### Searching crystals of space group R3m that contain selenium for a specified band gap

This search looks for a crystal with a band gap of 0.24 eV, within 0.02 eV, among 9 crystals of space group R3m that contain selenium. Each candidate is calculated separately with LDA as implemented in VASP 6.6.1.

The mean atomic mass of each candidate is already known and is listed below.

```
candidate     mean atomic mass (u)
InSe                            97
Sn3Pb4Se7                      124
Mg3Cd5Te6Se2                    97
ZnHgSeS                         94
MgZn4SeS4                       49
ZnCdTeSe                        96
Ga2TeSe                         87
GeBiSbSe4                      103
ZnCdSe2                         84
```

Among crystals of space group R3m that contain selenium, a higher mean atomic mass has in earlier results mostly gone with a smaller band gap, and the choice is made accordingly. The first calculation, for Sn3Pb4Se7, gives 0.00 eV. The result is too low. The next candidate therefore has a lower mean atomic mass: GeBiSbSe4, at 103 u, which gives 0.00 eV. Since the value falls short of the target, the search moves to a lower mean atomic mass and takes ZnHgSeS (94 u). Its result is 0.15 eV. A straight line through the last two results places the target at a mean atomic mass of about 89 u. Of the remaining candidates, Ga2TeSe comes closest, at 87 u, and gives 0.24 eV. The value is within the tolerance of the target, so this is the crystal that was looked for, and four runs were needed.